# Finding a crystal with the wanted maximum zone-centre phonon frequency without LO shift among crystals of four elements

We search 11 crystals of four elements for one with a maximum zone-centre phonon frequency without LO shift of 216.82 cm⁻¹, within 20.00 cm⁻¹, and calculate each candidate in turn with LDA in SIESTA 5.4.2. The following table gives the mean atomic mass, known in advance, for each candidate.

| candidate | structure | mean atomic mass (u) |
|---|---|---|
| Al2GaInP4 | P3m1 | 45.3 |
| YSc2InN4 | I-4m2 | 43.7 |
| ZrHfSe2S2 | Pm | 82.0 |
| ZnCdSn2O4 | P4/mmm | 59.9 |
| ScBiTeSe2 | R3m | 107.9 |
| Al4NiRhMo2 | R-3m | 57.7 |
| CaMgAsI | Pmm2 | 66.6 |
| MnHgTeSe | P3m1 | 115.5 |
| Sr2HfPbO6 | C2/m | 65.7 |
| AlBPN | P3m1 | 20.7 |
| AlGa2As2P | I-4m2 | 57.9 |

Earlier results for crystals of four elements suggest a rule of thumb. If the mean atomic mass is higher, the maximum zone-centre phonon frequency without LO shift is mostly lower, and this steers the search.

For Sr2HfPbO6, the first candidate, we get 751.25 cm⁻¹. Too high, so we pick MnHgTeSe, with a higher mean atomic mass of 115.5 u, and get 207.76 cm⁻¹. MnHgTeSe gives 207.76 cm⁻¹ and so meets the target of 216.82 cm⁻¹.